The aim here is to find the pressure at which NaAgB2Se4 (I422) has a minimum direct gap of 0.95 eV to within 0.01 eV. We address this with PBEsol in VASP 6.6.1. Runs are available at 0, 2, 4 and 8 GPa and at no other settings.

The first run, at 8 GPa, gives 0.75 eV. Because the first run was already at a limit of the range and came out too low, the remaining choices all fall on one side. 4 GPa was next in line and produced 0.87 eV. Following a straight line through the two most recent runs, we expect the target around 1.3 GPa. At 2 GPa, the nearest available setting, we obtain 0.95 eV. This is close enough to 0.95 eV to satisfy the tolerance, and the search stops at this point.